Our question is simple to state: what biaxial strain in the (11-20) plane brings the volume per atom of BaGaGeH (P3m1) to 23.22 Å³, to within 0.08 Å³? Calculations with PBE+D3 in CP2K will tell us. Runs are available at 0, +1.5, +3 and +4.5 % and at no other settings.

The first run, at 0 %, gives 21.67 Å³. Our current value is too low. Because stretching a crystal usually gives it more volume, the next run uses +3 %, and the result is 22.75 Å³.

A straight line through the last two runs reaches the target at about +4.3 %. The nearest available setting is +4.5 %, which gives 23.27 Å³. That result is close enough to 23.22 Å³, and we can stop.